Finding the strain along [001] under uniaxial stress at which ScNbO4 (P2/c) reaches a target static permittivity

We want the strain along [001] under uniaxial stress at which ScNbO4 (P2/c) has a static permittivity of 27.6, give or take 0.2. To find it we run PBEsol calculations with the unnamed code. Now, runs can be done at -2, -1, 0, +1 and +2 %, but not at any other setting.

First we try 0 %. That gives 26.6.

That is too low, and from a single run we can't tell which way to move, so the second run goes at +1 %. It gives 27.5.

That is within the tolerance of the target, so the search stops here.